From 10 crystals of space group C2/m, a crystal is to be identified whose mean nearest-neighbour distance is 2.453 Å, within 0.030 Å. The mean nearest-neighbour distance is obtained one candidate at a time from PET-OMat-S calculations in UPET 0.3.1.

The table below lists the mean atomic mass of each candidate, which is already known.

| candidate | mean atomic mass (u) |
|---|---|
| Cd4Pt3 | 148 |
| Bi3Sb4I3 | 149 |
| Sr2CaMgCu4P4 | 51 |
| V2Co3Cu3 | 59 |
| La2LuAlO6 | 58 |
| ZrTiN2 | 42 |
| Zr4ZnPt | 104 |
| Cs3Cu8Se6 | 81 |
| Ni4Pd | 68 |
| BaAg2SnS4 | 75 |

Earlier results for crystals of space group C2/m show that those with a higher mean atomic mass mostly have a larger mean nearest-neighbour distance. This guides the choice of candidates.

The first candidate is Cs3Cu8Se6, whose mean nearest-neighbour distance comes out as 2.623 Å. The result lies above the target. The next choice is therefore V2Co3Cu3, whose mean atomic mass of 59 u is lower. Its result is 2.439 Å. As this agrees with the target value of 2.453 Å within the tolerance, this crystal is the one sought.